Using ABINIT with PBEsol, candidates from 10 crystals that contain niobium are calculated one by one until one has a formation energy of −2.59 eV/atom within 0.10 eV/atom. Known values of the volume per atom, from earlier calculations, for each candidate:

| candidate | volume per atom (Å³) |
|---|---|
| Nb3Al (Pm-3n) | 17.023 |
| NbSiC2 (R3m) | 12.138 |
| LiNbS3 (P4mm) | 24.167 |
| NbCo6W (P-6m2) | 11.316 |
| NbGaO4 (P2/c) | 10.578 |
| NbAg (Cmmm) | 16.944 |
| ScNbSi2O8 (I-4m2) | 10.323 |
| TiNbAlC (P-3m1) | 14.014 |
| NbSi2 (P6_222) | 14.382 |
| LiNbO3 (R-3c) | 10.563 |

For crystals that contain niobium, a larger volume per atom has mostly gone with a higher formation energy in earlier results. The choice is guided by that. A first calculation, for ScNbSi2O8, returns −2.98 eV/atom. Since the result falls short of the target, NbCo6W follows, with a larger volume per atom of 11.316 Å³, and yields −0.18 eV/atom. From the last two results, a straight line points to a volume per atom near 10.461 Å³. Running LiNbO3, at 10.563 Å³, gives −2.61 eV/atom. The search ends here, after three runs: this crystal meets the target, −2.59 eV/atom.